Among 14 crystals of space group I4/mmm, we look for a density of 16.97 g/cm³ within 0.60 g/cm³. Candidates are run one after another with PBE in VASP.

The candidates and their known mean atomic masses are as follows.

```
candidate  mean atomic mass (u)
Ba4Er                     143.3
RbNa3Te2                   68.3
ZnAu2                     153.1
Sr3Pt                     114.5
Si2S                       29.4
Au7Pt9                    195.9
Ta2Ga                     143.9
PdPt2                     165.5
Ti2SiSe2                   56.4
Y2GeS                      70.6
Ta2W                      181.9
Be3Au                      56.0
Si2C                       22.7
Ru2Sb                     108.0
```

The choice is guided by earlier results for crystals of space group I4/mmm: where the mean atomic mass is higher, the density is mostly higher as well.

1. For Y2GeS, the first candidate, the result is 3.32 g/cm³.
2. Too low. Moving to a higher mean atomic mass, we try Au7Pt9 (195.9 u) and get 19.78 g/cm³.
3. A straight line through the last two results puts the target at a mean atomic mass of about 174.5 u. Of the candidates left, Ta2W comes nearest with 181.9 u, and it gives 17.28 g/cm³.

After three runs, Ta2W gives 17.28 g/cm³, which meets the target of 16.97 g/cm³.